Among 13 hafnium-doped crystals that contain oxygen, a change in volume per atom of 0.730 % (tolerance 0.100 %) is sought. Each candidate is calculated in turn with r2SCAN+rVV10 using the unnamed plane-wave code.

The table lists the distance to the site's neighbours of every candidate, taken from earlier calculations.

| candidate | crystal structure | defect | mean distance to neighbours (Å) |
|---|---|---|---|
| InGaZnO4 | R3m | Hf-doped, cell of 49 atoms | 2.1103 |
| LaVO4 | P2_1/c | Hf-doped, cell of 24 atoms | 1.9741 |
| NbVO5 | Cm | Hf-doped, cell of 28 atoms | 2.0541 |
| ZrTiO4 | P2/c | Hf-doped, cell of 36 atoms | 2.0665 |
| TiO2 | Pnma | Hf-doped, cell of 24 atoms | 2.0617 |
| YVO4 | I4_1/a | Hf-doped, cell of 24 atoms | 1.9630 |
| In2Si2O7 | C2/m | Hf-doped, cell of 33 atoms | 2.0878 |
| ScVO4 | I4_1/amd | Hf-doped, cell of 48 atoms | 1.9263 |
| BiVO4 | I4_1/a | Hf-doped, cell of 24 atoms | 2.2258 |
| Sr3V2O8 | R-3m | Hf-doped, cell of 26 atoms | 1.9116 |
| WO3 | P4/nmm | Hf-doped, cell of 32 atoms | 2.0170 |
| Y3TaO7 | Cmcm | Hf-doped, cell of 44 atoms | 2.0628 |
| ScTaO4 | P2/c | Hf-doped, cell of 24 atoms | 2.0865 |

The choice follows a trend seen in earlier results for hafnium-doped crystals that contain oxygen: where the distance to the site's neighbours is larger, the change in volume per atom is mostly smaller.

The first candidate is Hf-doped Sr3V2O8, with a calculated change in volume per atom of 3.634 %. To bring the value down, Hf-doped WO3 is taken next, with a larger distance to the site's neighbours of 2.0170 Å. It gives 2.487 %. The result exceeds the target. Next is a crystal with a larger distance to the site's neighbours, Hf-doped In2Si2O7 (2.0878 Å), which gives 1.207 %. From the last two points, a linear estimate points to a distance to the site's neighbours of roughly 2.1142 Å. Hf-doped InGaZnO4, with 2.1103 Å, is the nearest candidate left. Its result is 0.722 %. The target value 0.730 % is met by this crystal, and the search stops.